Searching crystals of space group Imm2 for a target maximum zone-centre phonon frequency without LO shift

Here the aim was a maximum zone-centre phonon frequency without LO shift of 399.57 cm⁻¹, within 20.00 cm⁻¹, among 10 crystals of space group Imm2. Each candidate was calculated in turn at the PET-MAD-S 1.6 level in UPET. Values of the volume per atom from earlier calculations are available for all candidates and are collected in the table below.

| candidate | volume per atom (Å³) |
|---|---|
| Zn2BeS3 | 17.7 |
| HfMoP2 | 16.0 |
| Si3Ge2Sn | 23.3 |
| B5Sb3N2 | 12.6 |
| Pb5Te2Se2S | 31.3 |
| Al5As2P3 | 21.4 |
| Al3As2P | 22.1 |
| InAu2Sb3 | 28.0 |
| VMoN2 | 9.3 |
| ScZr3Si4 | 17.8 |

Guided by earlier results for crystals of space group Imm2, candidates were chosen on the basis that a larger volume per atom mostly goes with a lower maximum zone-centre phonon frequency without LO shift among them. Starting with Zn2BeS3, we obtain a maximum zone-centre phonon frequency without LO shift of 549.91 cm⁻¹. Being too high, the value calls for a larger volume per atom. For Al3As2P, with 22.1 Å³, the result is 413.38 cm⁻¹. Accordingly, this is the crystal being sought, found after two runs.